Maximum zone-centre phonon frequency without LO shift across crystals of space group P-6m2: finding a suitable candidate

Among 11 crystals of space group P-6m2, we want the one whose maximum zone-centre phonon frequency without LO shift lies within 20 cm⁻¹ of 662 cm⁻¹. We calculate the maximum zone-centre phonon frequency without LO shift for one candidate at a time with MACE-MPA-0, using MACE 0.3.16.

From earlier calculations, the bulk modulus of each candidate is already known:

| candidate | bulk modulus (GPa) |
|---|---|
| Cu3Ag3Sn2 | 78 |
| Ge3Pb | 47 |
| Nb4AlCdC2 | 140 |
| Ni4Bi3Sb | 92 |
| Co2Ni2SiGe | 208 |
| VReB4 | 252 |
| V4ZnPbC2 | 159 |
| Y4P2S3 | 70 |
| MgAg6P4 | 79 |
| GaNi3Bi | 112 |
| Y2MnCoO6 | 145 |

We rely on a trend seen earlier for crystals of space group P-6m2: where the bulk modulus is higher, the maximum zone-centre phonon frequency without LO shift is mostly higher as well. This helps decide which candidate comes next.

Run 1: GaNi3Bi, giving 236 cm⁻¹. The result falls short, so we pick VReB4, with a higher bulk modulus of 252 GPa. Its result is 652 cm⁻¹. That result is within the tolerance, so this crystal is the one sought.